We look for the biaxial strain in the (001) plane that brings the mean nearest-neighbour distance of ZrTaCo4Si4 (Cmmm) to 2.339 Å (tolerance 0.002 Å), calculating with PBEsol in the unnamed code. Only a fixed set of settings can be run here: -1.6, -0.8, 0, +0.8 and +1.6 %.

A first run at 0 % comes out at 2.328 Å. We are too low at the moment. Since stretching a crystal usually moves its atoms apart, +0.8 % is the sensible next step. It comes out at 2.334 Å. The last two runs, joined by a straight line, point to about +1.47 %. So the next run is at +1.6 %, the nearest setting available, and it gives 2.340 Å. That matches 2.339 Å within the tolerance, so no more runs are needed.